To find the biaxial strain in the (001) plane giving TiSi3C4 (P-4m2) a mean nearest-neighbour distance of 1.9200 Å (tolerance 0.0010 Å), a series of GFN1-xTB calculations was run in tblite. Runs are limited to -2, -1, 0, +1 and +2 %.

The first run, at -2 %, gives 1.9093 Å.
So far the value is too low. It is known that stretching a crystal usually moves its atoms apart. The next setting is therefore 0 %, which gives 1.9203 Å.
This meets the target of 1.9200 Å within the tolerance, and the search stops here.
An interpolation between the runs places the exact value of 1.9200 Å near -0.05 %.